For SiC (zinc blende) we ask which biaxial strain in the (110) plane gives a density of 3.151 g/cm³ within 0.005 g/cm³. The answer comes from a series of r2SCAN calculations carried out in VASP 6.6.1. The available settings are 0, +0.5, +1 and +1.5 %, and no others can be used for a run.

We start at 0 % and obtain 3.224 g/cm³. At this point the value is too high. Recall that stretching a crystal usually lowers its density. Following this, we move to +0.5 %, which gives 3.196 g/cm³. A linear estimate from the last two runs puts the target near +1.30 %. We run at +1.5 %, the closest available setting, and get 3.141 g/cm³. Since the results at +0.5 % and +1.5 % are on opposite sides of the target, the next run is at +1 %, in between. It gives 3.168 g/cm³. Here the search ends without a match. The results for +1 % and +1.5 % lie on either side of 3.151 g/cm³, and both are outside the tolerance. The better of the two is +1.5 %, at 3.141 g/cm³. Linear interpolation puts the target at about +1.31 %.